The aim is to identify, among 9 crystals that contain palladium, a crystal whose density of states near the Fermi level is 1.666 states/eV per atom within 0.020 states/eV per atom. Calculations with MS2 in GPAW are performed on one candidate at a time.

Each candidate's mean atomic mass has been determined previously and is shown below.

```json
[
  {"candidate": "LiGa2Pd", "structure": "Heusler", "mean atomic mass (u)": 63.20},
  {"candidate": "ScGaPd2", "structure": "Heusler", "mean atomic mass (u)": 81.88},
  {"candidate": "MgGa6Pd", "structure": "P4/mmm", "mean atomic mass (u)": 68.63},
  {"candidate": "PdPt", "structure": "P4/mmm", "mean atomic mass (u)": 150.75},
  {"candidate": "Zr3Al3Cu2Pd", "structure": "P-62m", "mean atomic mass (u)": 65.35},
  {"candidate": "MnPd", "structure": "CsCl type", "mean atomic mass (u)": 80.68},
  {"candidate": "PdTe", "structure": "zinc blende", "mean atomic mass (u)": 117.01},
  {"candidate": "ScPd2Sn", "structure": "Heusler", "mean atomic mass (u)": 94.13},
  {"candidate": "PdTe", "structure": "NiAs type", "mean atomic mass (u)": 117.01}
]
```

Among crystals that contain palladium, previous calculations indicate that a higher mean atomic mass generally accompanies a higher density of states near the Fermi level. The search is directed accordingly.

The first calculation concerns ScPd2Sn and yields a density of states near the Fermi level of 0.446 states/eV per atom. As the result is too low, PdPt is chosen next, its mean atomic mass of 150.75 u being higher. It produces 1.659 states/eV per atom. The value lies within the tolerance of the target, and the crystal sought has been identified after two runs.